Biaxial strain in its plane as a control parameter for the minimum direct gap of ZrTiSn2S8 (single layer)

For ZrTiSn2S8 (single layer), the biaxial strain in its plane required to bring the minimum direct gap to 0.886 eV, within 0.020 eV, was established by a series of HSE06 calculations with VASP. All calculations were performed on geometries previously relaxed with PBE. Only the settings -3, -1.5, 0, +1.5 and +3 % could be sampled in the calculations.

The first calculation, performed at 0 %, yielded 0.982 eV. A second run at -1.5 % was made to determine the direction, since the first value was too high. It yielded 0.896 eV. Agreement within the tolerance was thereby reached after two runs, and the search was ended.